At what biaxial strain in the (0001) plane does the mean nearest-neighbour distance of Ge2Bi2Te5 (R3m) equal 2.979 Å to within 0.001 Å? This is determined by rev-vdW-DF2 calculations in VASP. Runs can be performed at -1, -0.5, 0, +0.5 and +1 %, and at no other setting.

Starting at 0 %, the result is 2.989 Å.

It is known that stretching a crystal usually moves its atoms apart. With the present value too high, the next run uses -1 % and gives 2.979 Å. The tolerance is met, and no further runs are needed. The search took two runs.